Search over share of Ti replaced by Sn for a target lattice parameter a in Ti3GeO8 (R3m)

The question is at which share of Ti replaced by Sn the lattice parameter a of Ti3GeO8 (R3m) reaches 6.070 Å, within 0.010 Å. Calculations with PBEsol in GPAW answer it. Runs are available only at 0, 33.3, 66.7 and 100 %.

At 0 %, the first run gives 5.845 Å.

The starting setting was the most extreme one available. Its value fell short of the target. Settings on the far side do not exist, so the search moved the other way. With 33.3 %, the value is 5.926 Å.

From a straight line through the last two runs, the target lies at about 92 %. At 100 %, the nearest setting, the result is 6.077 Å.

This value lies close enough to the target of 6.070 Å. The search is complete.